### Finding the pressure at which CaS (rock salt) reaches a target volume per atom

The volume per atom of CaS (rock salt) is to be brought to 21.86 Å³, within 0.07 Å³, by choosing the pressure. The calculations use GPAW 26.7.0 with r2SCAN. Calculations can be done at 0, 1, 2 and 4 GPa and at no other setting.

The first run, at 2 GPa, gives 22.50 Å³. It is known that pressure lowers the volume per atom. With the current value too high, the search continues at 4 GPa, which yields 21.90 Å³. The result lies close enough to 21.86 Å³, so the search stops after two runs.